# Target band gap: a search through crystals of space group P-42m that contain nitrogen

The question is which of 9 crystals of space group P-42m that contain nitrogen has a band gap of 0.5 eV, within 0.1 eV. The band gap is calculated with PBE in Quantum ESPRESSO 7.5, one candidate at a time.

For each candidate, the volume per atom was calculated earlier. The table below collects these values.

```
candidate    volume per atom (Å³)
YAl2InN4                     13.6
Y2GaInN4                     16.0
AlGa6InN8                    12.1
GaInB2N4                      9.4
ScGa2InN4                    13.4
AlGa2AsN4                    12.5
Ga2InSbN4                    14.5
KNaCu2Mo2N4                  15.9
YAlGa2N4                     13.0
```

Among crystals of space group P-42m that contain nitrogen, a larger volume per atom mostly goes with a smaller band gap. Earlier results show this. The search uses it as a guide.

The search starts with ScGa2InN4. The calculated band gap is 1.7 eV. Too high. The next pick is Y2GaInN4, whose volume per atom is larger, at 16.0 Å³. It gives 0.5 eV. This crystal matches the target of 0.5 eV. The search is complete after two runs.